Which of 11 crystals of three elements has a maximum zone-centre phonon frequency without LO shift of 242.2 cm⁻¹, within 30.0 cm⁻¹? We calculated the maximum zone-centre phonon frequency without LO shift with PBE in SIESTA 5.4.2, one candidate at a time.

Earlier calculations provide the volume per atom for all candidates. The table lists them.

```
candidate                  volume per atom (Å³)
YZnNi4 (Cmmm)                            14.132
Rb5ICl4 (P4/mmm)                         38.882
MgCdS2 (P4/mmm)                          19.775
ZnSnO2 (P3m1)                            15.848
BaSnN3 (cubic perovskite)                16.342
CaCuH3 (cubic perovskite)                 9.477
NbCo2Cu (P4/mmm)                         12.451
AlCoNi (P3m1)                            11.915
InNi2Sb (Heusler)                        16.467
YTaO4 (P-4m2)                            11.690
Nb2Hg2O7 (Fd-3m)                         13.347
```

The choice of candidates followed a trend from earlier results for crystals of three elements. In these, the maximum zone-centre phonon frequency without LO shift mostly falls as the volume per atom rises.

1. ZnSnO2 was calculated first. It gives 478.2 cm⁻¹.
2. To lower the result, we chose MgCdS2, whose volume per atom is larger (19.775 Å³). This gives 268.6 cm⁻¹.

MgCdS2 meets the target with 268.6 cm⁻¹, after two runs.